Which of the crystals that contain nitrogen has the wanted Young's modulus

This search goes through 12 crystals that contain nitrogen to find one with a Young's modulus of 379.2 GPa within 20.0 GPa. Candidates are calculated one by one using PBE in Quantum ESPRESSO 7.5. We start from the formation energy of each candidate, which earlier calculations provide. The table shows the values.

```
candidate,formation energy (eV/atom)
ZrHfN2 (P4/mmm),-1.7437
Zr2CN (P4/mmm),-1.3917
K2CaIN (P4/mmm),-0.5497
InBiN2 (R-3m),0.5969
LuN (rock salt),-1.9109
GaN (zinc blende),-0.4551
Ca2N (R-3m),-0.7669
Sc2BiN3 (Immm),-0.8892
YGa2N3 (P-3m1),-0.4601
SiGeN2O (P2_1),-1.0762
ScN (rock salt),-1.9402
Ti4CN3 (Pm-3m),-1.5567
```

The choice is guided by what earlier results show for crystals that contain nitrogen: where the formation energy is higher, the Young's modulus is mostly lower.

The search begins with LuN. Its Young's modulus is 344.7 GPa. The value is below the target, so we go to a lower formation energy. ScN, with −1.9402 eV/atom, gives 372.9 GPa. Its value is close enough to 379.2 GPa, which makes it the crystal we wanted. The search took two runs.